At what strain along [001] under uniaxial stress does Sr2TiNbO6 (P4/mmm) reach a volume per atom of 12.982 Å³, within 0.010 Å³? To find out, I run calculations with PBE in VASP. The setup allows runs at -1.6, -0.8, 0, +0.8 and +1.6 %, with no settings in between or beyond these.

At +0.8 % the result is 12.916 Å³.

So far the result is too low. It is known that stretching a crystal usually gives it more volume. That points to +1.6 % as the next setting, and it gives 12.977 Å³. The result is within the tolerance, so no further runs are needed. The search took two runs in total.